Which of 9 point defects in crystals that contain silicon has a maximum gap near the Fermi level of 5.35 eV, to within 0.20 eV? The maximum gap near the Fermi level is calculated for one candidate after another with LDA in VASP.

From earlier calculations, distance to the site's neighbours is already known for each candidate:

| candidate | crystal structure | defect | mean distance to neighbours (Å) |
|---|---|---|---|
| Zr2SiGeO8 | I-4 | Hf-doped, cell of 24 atoms | 2.17 |
| Si9Ge3N16 | P1 | C-doped, cell of 28 atoms | 1.82 |
| Si | diamond | P-doped, cell of 32 atoms | 2.32 |
| Y2Ni2SiTe | R3m | La-doped, cell of 24 atoms | 2.93 |
| TiSiN2O | P2_1 | 16.7% Sc | 2.03 |
| Si2GeO6 | C2 | Sb-doped, cell of 36 atoms | 1.96 |
| SiO2 | I-42d | Ga-doped, +1% biaxial strain in the (001) plane, cell of 24 atoms | 1.79 |
| MgZnSi2O6 | R3 | Ge-doped, cell of 40 atoms | 1.88 |
| SiC | wurtzite | Ge-doped, cell of 36 atoms | 2.17 |

For point defects in crystals that contain silicon, earlier results indicate that maximum gap near the Fermi level mostly falls where distance to the site's neighbours is larger. The search uses this to pick candidates.

1. The first candidate is Hf-doped Zr2SiGeO8, with a maximum gap near the Fermi level of 4.17 eV.
2. Since the result is too low, Sb-doped Si2GeO6 is chosen next for its smaller distance to the site's neighbours of 1.96 Å, and it gives 2.52 eV.
3. Contrary to the rule of thumb, the value for Sb-doped Si2GeO6 lies further off, so distance to the site's neighbours does not settle everything. The search goes on from here. Since the result is too low, C-doped Si9Ge3N16 is chosen next for its smaller distance to the site's neighbours of 1.82 Å, and it gives 3.23 eV.
4. The value lies below the target. A candidate with a smaller distance to the site's neighbours is needed. Ga-doped SiO2, at 1.79 Å, gives 5.26 eV.

With this result the crystal that was looked for has been found.